We want a crystal with an effective electron mass of 0.11 mₑ, within 0.01 mₑ, from a list of 13 crystals of three elements. Method: WC, program: Elk 10.4.9, one candidate per run. All geometries had been relaxed with PBE before this step.

The table below gives the minimum direct gap of each candidate, taken from earlier calculations.

| candidate | minimum direct gap (eV) |
|---|---|
| KZnF3 (cubic perovskite) | 5.045 |
| YAlO3 (cubic perovskite) | 3.399 |
| BaZrO3 (cubic perovskite) | 3.331 |
| Al2CS (R3m) | 1.748 |
| Na4BrCl3 (I4/mmm) | 4.590 |
| LiInTe2 (P-4m2) | 0.720 |
| KMgF3 (cubic perovskite) | 7.200 |
| Sc2AlN3 (P-3m1) | 1.806 |
| KCaF3 (cubic perovskite) | 6.357 |
| K3SI (R3) | 1.845 |
| Sc2GaN3 (P-3m1) | 1.966 |
| Sc2InN3 (P-3m1) | 2.068 |
| Li3SI (R3) | 3.419 |

For crystals of three elements, past results show minimum direct gap and effective electron mass mostly rising together: a larger minimum direct gap, a larger effective electron mass. That steers the search. The first run is KCaF3, giving 0.57 mₑ. Too high, so we chose LiInTe2, with a smaller minimum direct gap of 0.720 eV. It gives 0.12 mₑ. That matches 0.11 mₑ within the tolerance, so this is our crystal.